Crystals of three elements with a given longitudinal speed of sound

Which of 8 crystals of three elements has a longitudinal speed of sound of 4.49 km/s, within 0.09 km/s? The longitudinal speed of sound is calculated with PET-OMAD-S in UPET 0.3.1, one candidate at a time. Known volume per atom of the candidates, from earlier calculations:

| candidate | structure | volume per atom (Å³) |
|---|---|---|
| KNbO3 | R3m | 12.869 |
| MgTiSe3 | R-3 | 21.644 |
| TiTaN2 | P-6m2 | 10.080 |
| Hf4C3O | Cmmm | 12.056 |
| SrCd2P2 | P-3m1 | 23.119 |
| VWN | P4/nmm | 10.867 |
| Hf4C3N | Pm-3m | 12.013 |
| Si4SnC | P1 | 17.958 |

Among crystals of three elements, a larger volume per atom has mostly gone with a lower longitudinal speed of sound in earlier results. The choice of the next candidate relies on this, within crystals of three elements only. A first calculation for Hf4C3N yields 5.97 km/s. The next candidate, MgTiSe3, has a larger volume per atom of 21.644 Å³ and gives 4.50 km/s. MgTiSe3 comes out at 4.50 km/s, within tolerance, and the search ends after two runs.